## Identification of a crystal with a prescribed volume per atom among crystals of space group R-3m that contain boron

Calculations with PBE in VASP are performed on one candidate at a time to find which of 10 crystals of space group R-3m that contain boron has a volume per atom of 8.2 Å³, within 0.2 Å³. The following table gives the mean atomic mass of every candidate, which is known in advance.

<table>
<tr><th>candidate</th><th>mean atomic mass (u)</th></tr>
<tr><td>CrMoB4</td><td>31.86</td></tr>
<tr><td>ErCo6Ni6B6</td><td>49.36</td></tr>
<tr><td>Y4Cr3B6</td><td>44.34</td></tr>
<tr><td>Dy2Fe11Co6B3</td><td>60.24</td></tr>
<tr><td>Ti2MnB6</td><td>23.95</td></tr>
<tr><td>Pr4Fe3B6</td><td>61.23</td></tr>
<tr><td>B4C3</td><td>11.32</td></tr>
<tr><td>CrAl2B6</td><td>18.98</td></tr>
<tr><td>Hf2BC</td><td>94.95</td></tr>
<tr><td>La2Fe17B3</td><td>57.26</td></tr>
</table>

Earlier results indicate that, within crystals of space group R-3m that contain boron, the volume per atom mostly rises with the mean atomic mass: those with a higher mean atomic mass have a larger volume per atom. The search was directed on this basis. The first crystal examined is B4C3, and its volume per atom is 6.4 Å³. To raise the result, a crystal with a higher mean atomic mass is selected: CrMoB4 (31.86 u). Its calculation yields 8.5 Å³. The last two results, joined by a straight line, indicate a mean atomic mass of approximately 28.93 u. The candidate closest to this, Ti2MnB6 (23.95 u), gives 8.3 Å³. With 8.3 Å³, Ti2MnB6 meets the target, after three runs in total.